Finding the biaxial strain in the (010) plane at which RhRu (C2) reaches a target density

We wanted to find the biaxial strain in the (010) plane at which the density of RhRu (C2) came to 12.488 g/cm³, within 0.020 g/cm³, and answered this with PET-OMAD-S calculations in UPET. Runs could be carried out only at -1, -0.5, 0, +0.5 and +1 %, so the search was restricted to these settings.

Starting at 0 %, we found 12.664 g/cm³. Given a value that was too high, and given that stretching a crystal usually lowers its density, the search moved to +0.5 %. The calculation returned 12.581 g/cm³. According to a straight line through the two latest points, the target lay near +1.06 %. A run at +1 %, as close to this as possible, gave 12.499 g/cm³. With the result inside the tolerance around the target of 12.488 g/cm³, the search finished after three runs.

The runs, in the order in which they were made, were as follows.

| strain (%) | density (g/cm³) |
|---|---|
| 0 | 12.664 |
| 0.5 | 12.581 |
| 1 | 12.499 |